Using VASP with r2SCAN, we change the pressure for AlSb (zinc blende) until its volume per atom lies within 0.1 Å³ of 28.4 Å³. Only 0, 1.5, 3 and 4.5 GPa are available as settings for the runs.

Starting point: 1.5 GPa, giving 28.8 Å³. So far the result is too high, and pressure lowers the volume per atom. The search therefore moves to 4.5 GPa and obtains 27.6 Å³. The linear estimate from the last two runs is about 2.5 GPa, so the next run is at 3 GPa, the closest available setting: 28.2 Å³. Between the neighbouring settings 1.5 GPa and 3 GPa the result passes 28.4 Å³, yet both miss the tolerance. The nearer is 3 GPa at 28.2 Å³, and interpolating between them gives roughly 2.5 GPa.